At which biaxial strain in the (100) plane does the in-plane stress of SiO2 (rutile) come to -6.183 GPa, within 0.600 GPa? Calculations with LDA in the unnamed plane-wave code answer this. The data set covers -1, -0.5, +0.5 and +1 % and no intermediate settings.

A first calculation at +1 % yields 5.991 GPa. It is known that more stretching needs more tensile stress. With the current value too high, the next setting is -0.5 %, and it gives -3.002 GPa. Following a straight line through the last two points, the target should be reached near -1.03 %. At -1 %, the closest available setting, the result is -5.976 GPa. Since this lies within the tolerance of the target, no further runs are needed.

All runs from the description above are collected here in the order of execution.

<table>
<tr><th>strain (%)</th><th>in-plane stress (GPa)</th></tr>
<tr><td>1</td><td>5.991</td></tr>
<tr><td>-0.5</td><td>-3.002</td></tr>
<tr><td>-1</td><td>-5.976</td></tr>
</table>